Target: a band gap of 2.26 eV ± 0.01 eV for AlInBN3 (P2_1), by adjusting the strain along [010] under uniaxial stress. Calculations: PBEsol, Quantum ESPRESSO. Settings available for runs: -3.6, -2.4, -1.2 and 0 %. Intermediate values are not covered.

A first run at 0 % yields 2.34 eV. -1.2 % is tried next and gives 2.31 eV. It was the only direction left, because the first run used an extreme setting and its value was too high.

A straight line through the two latest runs hits the target near -3.2 %, so the next run is at -3.6 %. It gives 2.22 eV. The last two runs, joined by a straight line, point to about -2.5 %. The closest setting we can use is -2.4 %, giving 2.26 eV. This meets the target of 2.26 eV within tolerance, and the search ends after four runs in total.